Setting the maximum zone-centre phonon frequency without LO shift of Au2S (Pn-3m) by adjusting the pressure

The question here is at which pressure the maximum zone-centre phonon frequency without LO shift of Au2S (Pn-3m) reaches 397.2 cm⁻¹, to within 3.0 cm⁻¹. We answer it with SevenNet-0+D3(BJ) calculations in SevenNet 0.13.0. We can run calculations at 0, 1.5, 3 and 6 GPa and at no other settings.

The search begins with a run at 6 GPa, giving 445.1 cm⁻¹.

The first setting tried sits at the edge of the range, and the result was too high. Only settings on one side are left to try. 3 GPa comes next and yields 415.4 cm⁻¹.

Drawing a straight line through the last two results puts the target at roughly 1.2 GPa. We therefore run at 1.5 GPa, the closest setting available, and get 397.3 cm⁻¹.

That is within the tolerance, and the search is complete.